Finding the pressure that gave TaVS5 (P2/m) a set volume per atom

Task: find the pressure at which the volume per atom of TaVS5 (P2/m) reached 20.1 Å³, within 0.1 Å³. Calculations were run with PET-OMAD-S in UPET 0.3.1. The runs were limited to 0, 2, 4 and 6 GPa. No other settings were possible.

Started at 6 GPa. Result: 17.3 Å³. So far the result was too low. It is known that pressure lowers the volume per atom. On that basis 4 GPa was chosen next. It gave 18.3 Å³.

A straight line through the last two runs reached the target at about 0.4 GPa. The nearest available setting was 0 GPa, which gave 20.1 Å³. That met the target within the tolerance. The search was closed after three runs.